Which of 9 crystals that contain magnesium has a longitudinal speed of sound of 3.87 km/s, within 0.10 km/s? The longitudinal speed of sound was calculated for one candidate at a time with PBEsol in the unnamed plane-wave code. For each candidate, the mean nearest-neighbour distance has already been calculated. These values are collected below.

```
candidate   structure  mean nearest-neighbour distance (Å)
MgMoO4         I4_1/a                                1.858
Mg2CdSeS2      Cmc2_1                                2.479
NaMgF3           Pnma                                2.048
MgAg        CsCl type                                2.844
YMgAg           P-62m                                2.896
Mg2AlAgS4       I-42m                                2.338
Mg2VO3           C2/m                                2.071
SrCaMg2O8         P-1                                1.720
MgBePb2As4        I-4                                2.414
```

Earlier results for crystals that contain magnesium show that those with a larger mean nearest-neighbour distance mostly have a lower longitudinal speed of sound. This tendency guides the choice of the next candidate.

The first candidate is Mg2AlAgS4, whose longitudinal speed of sound comes out as 5.50 km/s. To lower the result, a candidate with a larger mean nearest-neighbour distance is needed. MgAg, at 2.844 Å, gives 4.30 km/s. The value lies above the target. YMgAg, whose mean nearest-neighbour distance is larger at 2.896 Å, is therefore calculated next and gives 3.82 km/s. This crystal meets the target within the tolerance and is the one sought.